Among 11 crystals of space group C2/m that contain sulfur, we look for an effective electron mass of 0.427 mₑ. A deviation of up to 0.020 mₑ is accepted. Candidates are calculated one by one with PBEsol, using VASP. Each candidate's band gap has been calculated before. The values are listed below.

| candidate | band gap (eV) |
|---|---|
| KCu3S2 | 0.46 |
| BaSn2PbS4 | 0.70 |
| Ca3Nb4Pb3S16 | 1.34 |
| PbSbS2Br | 1.14 |
| Zn3Sb2S2Cl8 | 2.54 |
| Ba2LaAg5S6 | 1.21 |
| NaLi2Bi3S6 | 1.34 |
| BiS2 | 0.90 |
| CdBiS2I | 1.50 |
| K2BiSbS4 | 0.96 |
| Mg5ZnS6 | 1.81 |

We use a trend from earlier results. In crystals of space group C2/m that contain sulfur, the effective electron mass is mostly larger when the band gap is larger.

First candidate: CdBiS2I. Result: 0.274 mₑ. Below the target. Next candidate: Mg5ZnS6, with a larger band gap of 1.81 eV. Result: 0.384 mₑ. The result is below the target. Next: a crystal with a larger band gap, namely Zn3Sb2S2Cl8 (2.54 eV). Result: 0.719 mₑ. Result: no match. By the search rule and the data so far, the band gap should lie between 1.81 eV and 2.54 eV. The remaining candidates all fall outside this range. Closest result: Mg5ZnS6, with 0.384 mₑ.